The question here is which pressure gives KScAg4O4 (I-4m2) a mean nearest-neighbour distance of 2.0955 Å, within 0.0020 Å. I calculated it with SevenNet-l3i5 in SevenNet 0.13.0. Runs are possible at 0, 5, 10 and 20 GPa and at no other settings.

Starting at 10 GPa, I get 2.0834 Å. The result so far is too low. Since pressure usually brings the atoms closer together, I moved to 0 GPa, which gives 2.1090 Å.

From a linear estimate over the last two runs, the target should be near 5.3 GPa. The nearest setting I can use is 5 GPa: 2.0956 Å. The target of 2.0955 Å is met within the tolerance, and the search stops.

Below is the full list of runs, in the same order as I carried them out.

```
pressure (GPa)  mean nearest-neighbour distance (Å)
10                                           2.0834
0                                            2.1090
5                                            2.0956
```